**Looking through crystals of three elements for a target value of bulk modulus**

Target: a bulk modulus of 211.6 GPa, within 7.0 GPa, for one of 9 crystals of three elements. Calculations are done one at a time with PET-OMat-S in UPET 0.3.1. From previous calculations, the mean nearest-neighbour distance of each candidate is listed below.

```
candidate            mean nearest-neighbour distance (Å)
Pd3Ru2Si10 (I4/mmm)                               2.4608
TiMoN2 (P6_3/mmc)                                 2.1509
HfRuN2 (P4/mmm)                                   2.1990
Zn3Al5Au4 (P-42m)                                 2.6104
Ba3MoO6 (C2/m)                                    2.1694
TaMnP (P4/nmm)                                    2.4277
Mn2CoSi (F-43m)                                   2.4375
NbV2C (Cmcm)                                      2.2537
Pd5Pt3Se8 (P1)                                    2.4616
```

Among crystals of three elements, a larger mean nearest-neighbour distance mostly goes with a lower bulk modulus, according to earlier results. The choice follows this. The first calculation, for NbV2C, gives 247.4 GPa. Since the value is too high, a crystal with a larger mean nearest-neighbour distance is chosen next. This is TaMnP, with 2.4277 Å, and it gives 216.0 GPa. That matches. Search done after two runs.